Identification of a crystal with a given lattice parameter a from among crystals of space group Pm that contain selenium

Using PW91 in SIESTA, the lattice parameter a is calculated for one candidate after another, in order to find which of 8 crystals of space group Pm that contain selenium reaches 6.84 Å within 0.05 Å. For each candidate, the already known mean atomic mass is listed below.

| candidate | mean atomic mass (u) |
|---|---|
| Li2Sb2SeS3 | 54.07 |
| Pt2Te3Se | 141.99 |
| Hf2Te3Se | 136.46 |
| ZnHgSeSO8 | 42.08 |
| ZnHgSe2O8 | 45.99 |
| Li2Sb2Se3S | 65.80 |
| Sn2Te3Se | 116.53 |
| LiSbSeS | 59.93 |

Since earlier results for crystals of space group Pm that contain selenium show that a higher mean atomic mass mostly accompanies a larger lattice parameter a, this relation serves as a guide in choosing among the candidates. For ZnHgSe2O8, the first candidate, the calculation gives 4.99 Å. The value is too low. Taking Hf2Te3Se next, whose mean atomic mass is 136.46 u and thus higher, gives 6.83 Å. As this agrees with the target value of 6.84 Å within the tolerance, this crystal is the one sought.